Among 11 crystals that contain lead, one with a minimum direct gap of 0.831 eV to within 0.080 eV is sought. Each candidate in turn is calculated with rVV10 in VASP 6.6.1.

For all candidates, the mean atomic mass is known beforehand. It is listed below.

| candidate | structure | mean atomic mass (u) |
|---|---|---|
| Pb4Te2SeS | Pm | 149.4 |
| TiSnPb2O6 | P4mm | 67.7 |
| GePb3O4 | Cm | 94.8 |
| ZnPbTe2 | P3m1 | 131.9 |
| PbTiO3 | cubic perovskite | 60.6 |
| Ge4PbTe4S | R3m | 104.0 |
| PbH9C3I | P2_1/m | 27.1 |
| ZnPbO2 | Pmma | 76.1 |
| SnPbO3 | cubic perovskite | 74.8 |
| YPbAsI2 | P-6m2 | 125.0 |
| PbSeO3 | P2_1/m | 66.8 |

Earlier results for crystals that contain lead show that those with a higher mean atomic mass mostly have a smaller minimum direct gap. This relation guides the choice among the candidates.

1. For YPbAsI2, the first candidate, the calculated minimum direct gap is 0.632 eV.
2. Since the value is too low, Ge4PbTe4S is chosen next for its lower mean atomic mass of 104.0 u. It yields 0.865 eV.

This crystal is therefore the one sought, and the search ends.